**A crystal with the wanted transverse speed of sound among crystals of space group Cm that contain selenium**

Goal: among 12 crystals of space group Cm that contain selenium, find one with a transverse speed of sound of 1.09 km/s (tolerance 0.04 km/s). Each candidate is calculated separately in MACE at the MACE-MPA-0 level.

Known mean atomic masses of the candidates:

| candidate | mean atomic mass (u) |
|---|---|
| ZrSnPb2Se6 | 110 |
| Hg2SeS | 128 |
| MgZnSe2 | 62 |
| Mg2Zn3CdTe2Se4 | 77 |
| Cs4TeSe5 | 105 |
| Zn3HgSe4 | 89 |
| CaMg5Se6 | 53 |
| GaCd2CuSe4 | 84 |
| Zr2Hf2SeS7 | 70 |
| Zn4Cd2Se3S3 | 68 |
| Mg2ZnCd3Te2Se4 | 85 |
| Ca5MgSe6 | 58 |

Among crystals of space group Cm that contain selenium, a higher mean atomic mass mostly goes with a lower transverse speed of sound, according to earlier results. The choice follows this. Beginning with Cs4TeSe5 gives 1.15 km/s. Since the value is too high, a crystal with a higher mean atomic mass is chosen next. This is ZrSnPb2Se6, with 110 u, and it gives 1.09 km/s. This is the crystal that was looked for, so the search stops here.